This section searches 12 crystals that contain calcium for one with a volume per atom of 22.47 Å³, to within 0.70 Å³. Candidates are calculated one at a time with LDA in CP2K 2026.2.

For all candidates the mean atomic mass is available in advance, as shown below.

\begin{tabular}{lr}
\hline
candidate & mean atomic mass (u) \\
\hline
CaGeH2O4 (I-42d) & 22.3 \\
Ca3GeS (Pnma) & 45.0 \\
CsKCa2Sb2 (Pmmm) & 82.6 \\
CaSiSnO5 (C2/c) & 33.4 \\
CaSn (Cmcm) & 79.4 \\
CaSn3 (Cu3Au type) & 99.1 \\
Ca5S4O (I4/mmm) & 34.5 \\
CaZn6CdS8 (P-42m) & 50.1 \\
Ca3N2 (R-3c) & 29.6 \\
CaScSiH (P-6m2) & 28.5 \\
CaGe2 (P6/mmm) & 61.8 \\
CaCl2 (fluorite) & 37.0 \\
\hline
\end{tabular}

For crystals that contain calcium, it is known from earlier results that the mean atomic mass and the volume per atom mostly rise together: those with a higher mean atomic mass tend to have a larger volume per atom. This served as a guide in choosing.

The search begins with CaGeH2O4, for which the calculation gives 9.78 Å³.

This is too low, so a crystal with a higher mean atomic mass is tried next: CaGe2, whose mean atomic mass is 61.8 u. It gives 22.05 Å³.

Since this lies within the tolerance, the crystal in question is the one sought, and the search stops after two runs.